# Search among crystals of four elements by minimum direct gap

Calculations with HSE06@PBE in GPAW 26.7.0 are made, candidate by candidate, to find which of 14 crystals of four elements reaches a minimum direct gap of 2.079 eV within 0.200 eV. All structures had previously been relaxed using PBEsol.

Known values of mean atomic mass for all candidates are given in the following table.

| candidate | structure | mean atomic mass (u) |
|---|---|---|
| ZrSnPb2O6 | I4/m | 72.0 |
| CsAgPb2Br6 | P4/mmm | 113.5 |
| Li2MgGeO4 | C2/m | 21.9 |
| KInP2O7 | C2 | 29.8 |
| GaB2SbN2 | Cm | 40.2 |
| Mg2SiGeN4 | I-4 | 25.7 |
| Na2NbNO6 | R32 | 24.9 |
| Cs2In2Br3Cl3 | Fmm2 | 84.2 |
| BaGaGeH | P3m1 | 70.2 |
| Hf2SiGeO8 | Cmmm | 48.8 |
| Cs2Sn2I3Br3 | Cmmm | 112.4 |
| CsRbMgSe2 | P-4m2 | 80.1 |
| CaZnCd2O4 | P3m1 | 49.3 |
| Al3Ga2AsP4 | Cm | 41.9 |

The choice is guided by earlier results for crystals of four elements, in which a higher mean atomic mass mostly came with a smaller minimum direct gap.

1. For Cs2Sn2I3Br3, the first candidate, a minimum direct gap of 0.479 eV is obtained.
2. With the result too low, CsRbMgSe2 is calculated next, as its mean atomic mass of 80.1 u is lower. The value obtained is 2.650 eV.
3. A straight line through the last two results puts the target at a mean atomic mass of about 88.6 u. Of the remaining candidates, Cs2In2Br3Cl3 comes nearest (84.2 u) and gives 2.151 eV.

With 2.151 eV, Cs2In2Br3Cl3 meets the target of 2.079 eV after three runs.